# Adjusting biaxial strain in the (001) plane to reach a target volume per atom for Cu2HgSnSe4 (I-42m)

The task is to find the biaxial strain in the (001) plane at which Cu2HgSnSe4 (I-42m) has a volume per atom of 24.862 Å³, to within 0.030 Å³. I use r2SCAN in VASP 6.6.1 for the runs. The available settings are -2, -1, 0, +1 and +2 %. I cannot run the calculation at any other value.

The run at 0 % comes first and gives 24.715 Å³. At this point the result was too low. It is known that stretching a crystal usually gives it more volume, so the next run used +2 % and gave 25.005 Å³. A linear estimate from the last two runs puts the target near +1.0 %, so I run at +1 %, the closest setting available. It gives 24.872 Å³. That is within the tolerance, so the search stops here.